Finding a target effective electron mass among crystals that contain yttrium

This search looks for a crystal with an effective electron mass of 0.355 mₑ, within 0.020 mₑ, among 16 crystals that contain yttrium. Each candidate in turn gets a PBEsol calculation in the unnamed code.

The following table lists the band gap for each candidate, taken from earlier calculations.

| candidate | structure | band gap (eV) |
|---|---|---|
| YSc2InO6 | R3 | 3.878 |
| Y4Cu4Se3SO4 | I4mm | 1.383 |
| Y2CdSiO6 | R-3 | 3.542 |
| YBiSbBrO4 | I4/mmm | 0.863 |
| Y2O3 | P-3m1 | 4.134 |
| Y2AlGa2N5 | I-4m2 | 0.885 |
| LuYAl2O6 | P4/mmm | 2.903 |
| LuYO3 | R3c | 4.228 |
| YSc3Al2N6 | C2/m | 0.399 |
| YSc7In4N12 | I4mm | 0.302 |
| Y2Sc4AlGaN8 | Cmmm | 0.366 |
| LuYIn2O6 | Imm2 | 1.955 |
| YAl4Ga4InN10 | Pm | 1.147 |
| YTaSi2O8 | I-4m2 | 3.477 |
| YAlIn2O6 | R3 | 2.540 |
| YMgGaSnN4 | Pm | 0.804 |

The search draws on earlier results for crystals that contain yttrium, which show that a larger band gap mostly comes with a larger effective electron mass.

We start with YBiSbBrO4, which gives 0.234 mₑ. To bring the result up toward the target, we choose a larger band gap: Y4Cu4Se3SO4 with 1.383 eV, giving 0.254 mₑ. From a straight line through the two latest points, the target lies at a band gap of about 4.009 eV. Among the rest, Y2O3 with 4.134 eV is closest. It returns 0.778 mₑ. A straight line through the last two results puts the target at a band gap of about 1.913 eV. Of the remaining candidates, LuYIn2O6 comes nearest (1.955 eV) and gives 0.357 mₑ. That identifies the crystal in question, which ends the search after four runs.